The question is at which share of Te replaced by S the mean nearest-neighbour distance of Sb4Te3Se3 (C2/m) reaches 2.79 Å, within 0.01 Å. I answer it with PBE+D3(BJ) calculations in VASP. The available runs cover 0, 33.3, 66.7 and 100 %, with nothing in between.

At 100 %, the first run comes out at 2.73 Å. A value below the target came from the very first run, which used an extreme setting. Only the settings on the opposite side are left, and 66.7 % is tried next, giving 2.79 Å. That is within the tolerance, and the search stops here.